For Al2Ni4BiSb (Pm), where does the transverse strain hit -0.342 %, to within 0.030 %, as we vary the strain along [001] under uniaxial stress? We find out with PET-OMat-S in UPET 0.3.1. Keep in mind, though, that runs are possible at -1, -0.5, +0.5 and +1 % and nowhere in between.

Beginning at -1 %, the result is 0.347 %. What we have so far is too high. Physics helps here: a crystal that is stretched in one direction usually shrinks across it. Following that, the next setting is +0.5 %, and it gives -0.169 %. From the last two runs, a straight line suggests about +1.00 %. So +1 % is next, being the nearest we have, and it comes out at -0.335 %. That is within the tolerance of the target, so the search stops here.